For TaNb2AsP2 (Cm), the question is at which strain along [100] under uniaxial stress the mean nearest-neighbour distance reaches 2.5490 Å, within 0.0006 Å. Calculations with PBE in CP2K answer it one run at a time. The calculations can only be carried out at a fixed set of settings, namely -1, 0, +1 and +2 %.

The search opens at 0 %, with a result of 2.5546 Å.

The value so far is too high. Since stretching a crystal usually moves its atoms apart, the next setting to try is -1 %, on the side this points to. It gives 2.5491 Å. This result is within the tolerance, which brings the search to an end.